## Picking a crystal by its degree of spin polarisation near the Fermi level among crystals of space group Fm-3m

So we have 12 crystals of space group Fm-3m to pick from. Target degree of spin polarisation near the Fermi level: 101 %, tolerance 3 %. Calculations are PBE in GPAW 26.7.0, one crystal at a time. Here is what earlier calculations give for the mean nearest-neighbour distance of each candidate.

```
candidate  mean nearest-neighbour distance (Å)
Fe3Ge                                   2.4856
Ba2TaRuO6                               2.1940
Ti3Ta                                   2.8286
La2TiFeO6                               2.1231
Mn3Al                                   2.4769
FeAg3                                   2.7881
Cs2TiAgF6                               2.2983
TaRuPb2O6                               2.1742
La2CoSnO6                               2.1745
Sr2RuSnO6                               2.1714
TiTl3F6                                 2.2965
CoCu3                                   2.4882
```

In crystals of space group Fm-3m, earlier results link the two the other way round. A larger mean nearest-neighbour distance mostly means a lower degree of spin polarisation near the Fermi level. We let that steer the choice.

1. Let's begin with Cs2TiAgF6. We get 97 %.
2. That's below the target. We go for a smaller mean nearest-neighbour distance: TiTl3F6, with 2.2965 Å. Result: 78 %.
3. The result for TiTl3F6 moved away from the target. That goes against the rule of thumb. So the mean nearest-neighbour distance isn't all that counts. We keep going. To raise the result, we selected a crystal with a smaller mean nearest-neighbour distance: La2TiFeO6, at 2.1231 Å. Its calculation yields 100 %.

So this is the crystal we were looking for.